# Locating a target mean nearest-neighbour distance among crystals of space group P3m1

One candidate at a time, the mean nearest-neighbour distance of 12 crystals of space group P3m1 is calculated with r2SCAN in the unnamed code until one lies within 0.020 Å of 1.969 Å. The table below lists the mean atomic mass, already known, for each candidate.

| candidate | mean atomic mass (u) |
|---|---|
| GeSnC4 | 39.9 |
| Ga2BSbAs2 | 70.3 |
| AlGa2InAs4 | 72.6 |
| Ge3Sn | 84.1 |
| Mg3Cd3SeS5 | 54.1 |
| Nb2W2CN3 | 75.9 |
| Sc2GaInN4 | 41.3 |
| SrAlGeH | 47.1 |
| AlGa5N6 | 38.3 |
| GaIn2B3Sb6 | 88.5 |
| MgZn7O8 | 38.1 |
| Mg3Zn3Se2S4 | 46.3 |

Earlier results for crystals of space group P3m1 show that those with a higher mean atomic mass mostly have a larger mean nearest-neighbour distance, and this guides the choice.

The search opens with Nb2W2CN3, which gives 2.173 Å. This is too high, so a crystal with a lower mean atomic mass is next: Mg3Cd3SeS5, with 54.1 u. It gives 2.497 Å. This does not follow the rule of thumb: Mg3Cd3SeS5 lies further from the target than before, so more than the mean atomic mass is involved. The search continues. With the result too high, MgZn7O8 is chosen for its lower mean atomic mass of 38.1 u. It yields 1.970 Å. Here the search stops, since this crystal meets the target within the tolerance.